**Screening crystals that contain caesium by mean nearest-neighbour distance**

Using PBEsol in SIESTA, we calculate the mean nearest-neighbour distance of 10 crystals that contain caesium one at a time until one reaches 2.286 Å, within 0.050 Å. Below we list the mean atomic mass of the candidates, known beforehand.

| candidate | mean atomic mass (u) |
|---|---|
| CsCaHfNbO6 (F-43m) | 54.04 |
| Cs2KYCl6 (Fm-3m) | 60.65 |
| Cs2InAgCl6 (Fm-3m) | 70.12 |
| Cs2YAgF6 (Fm-3m) | 57.66 |
| CsSc2P2 (I4/mmm) | 56.95 |
| CsKPdF6 (F-43m) | 43.60 |
| CsCdBr3 (cubic perovskite) | 97.01 |
| CsPbI3 (cubic perovskite) | 144.16 |
| CsLaAl2Ge2 (Pmm2) | 78.51 |
| CsBr (rock salt) | 106.41 |

Among crystals that contain caesium, a higher mean atomic mass mostly goes with a larger mean nearest-neighbour distance, according to earlier results. This guides our next pick.

For CsBr, our first candidate, the mean nearest-neighbour distance is 3.539 Å. Since the value lies above the target, we move to a lower mean atomic mass and take CsKPdF6, at 43.60 u. It yields 2.173 Å. Joining the last two results with a straight line, we expect the target near a mean atomic mass of 48.80 u. The nearest candidate left is CsCaHfNbO6, with 54.04 u. It yields 2.187 Å. The result falls short, so we pick Cs2KYCl6, whose mean atomic mass is higher at 60.65 u. We obtain 2.890 Å. Linear estimate: a mean atomic mass of about 54.97 u. Among the remaining crystals, CsSc2P2 (56.95 u) comes nearest, and its result is 2.858 Å. After five runs, we stop the search. The rule and the results point to a mean atomic mass between 54.04 u and 56.95 u, and no candidate we have not yet tried lies in that window. CsCaHfNbO6 comes closest, with 2.187 Å.